Calculations with MACE-MPA-0+D3(BJ) in MACE 0.3.16 are used to identify which of 13 crystals that contain gallium reaches a formation energy of -3.1524 eV/atom, within 0.0800 eV/atom. The candidates are treated one at a time. The table below gives the known mean atomic mass of every candidate.

```
candidate          mean atomic mass (u)
YAlGaN3 (Cm)                       37.9
Al5GaAs4P2 (Cm)                    47.2
GaSe (P-6m2)                       74.3
GaInSbAs (Cm)                      95.3
Ga2InN3 (P3m1)                     49.4
Ga2O3 (R-3c)                       37.5
Sc2AlGaO6 (R3)                     28.3
Ga3Sb2As (Cmc2_1)                  87.9
GaAgBr4 (Cmcm)                     82.9
Ga8As5P3 (P2)                      64.1
Ga2SiGeO7 (Cm)                     32.0
Ga6As5P (P3m1)                     68.7
Ga3AlN4 (Cm)                       36.5
```

Previous results for crystals that contain gallium reveal that the mean atomic mass and the formation energy tend to rise together, those with a higher mean atomic mass mostly having a higher formation energy. This helps to narrow the search.

The first calculation, for Ga8As5P3, yields -0.3549 eV/atom.

Since the value is too high, the next candidate should have a lower mean atomic mass. Sc2AlGaO6, with 28.3 u, gives -3.1668 eV/atom.

This crystal fulfils the requirement, and no further candidates need to be examined.